Sought: a crystal among 11 films with (110) faces with an ionisation energy of 4.45 eV, to within 0.10 eV. Calculations use PBEsol in Quantum ESPRESSO 7.5, one candidate after another.

From earlier calculations, the mean nearest-neighbour distance of every candidate is already known.

```json
[
  {"candidate": "BaZnF4(110)", "crystal structure": "Cmc2_1", "film": "12.1 Å", "mean nearest-neighbour distance (Å)": 2.09},
  {"candidate": "LaTaN2O(110)", "crystal structure": "Fmmm", "film": "11.2 Å", "mean nearest-neighbour distance (Å)": 2.06},
  {"candidate": "Pb5Se4S(110)", "crystal structure": "I4/mmm", "film": "6.1 Å", "mean nearest-neighbour distance (Å)": 2.79},
  {"candidate": "AlAs(110)", "crystal structure": "–", "film": "14 Å, As at the surface", "mean nearest-neighbour distance (Å)": 2.44},
  {"candidate": "ScAlN2(110)", "crystal structure": "P4/mmm", "film": "8.6 Å", "mean nearest-neighbour distance (Å)": 2.06},
  {"candidate": "V2Zn2O7(110)", "crystal structure": "C2/m", "film": "15.1 Å", "mean nearest-neighbour distance (Å)": 1.77},
  {"candidate": "GaSb(110)", "crystal structure": "zinc blende", "film": "8.6 Å", "mean nearest-neighbour distance (Å)": 2.64},
  {"candidate": "HfTiO4(110)", "crystal structure": "I4_1/amd", "film": "4.8 Å", "mean nearest-neighbour distance (Å)": 1.88},
  {"candidate": "SrCaPCl(110)", "crystal structure": "P4/mmm", "film": "15.2 Å", "mean nearest-neighbour distance (Å)": 2.85},
  {"candidate": "GaInP2(110)", "crystal structure": "I-42d", "film": "4.0 Å", "mean nearest-neighbour distance (Å)": 2.34},
  {"candidate": "InAs(110)", "crystal structure": "zinc blende", "film": "4.3 Å", "mean nearest-neighbour distance (Å)": 2.59}
]
```

Earlier results for films with (110) faces show that those with a larger mean nearest-neighbour distance mostly have a lower ionisation energy, and this guides the choice.

The first calculation, for V2Zn2O7(110), gives 7.41 eV. Too high, so the search moves to a larger mean nearest-neighbour distance. InAs(110), at 2.59 Å, gives 5.09 eV. The last two results, joined by a straight line, suggest a mean nearest-neighbour distance of about 2.82 Å. Among the remaining crystals, Pb5Se4S(110) at 2.79 Å is closest. It gives 4.40 eV. This crystal is the one that was looked for, so the search ends here.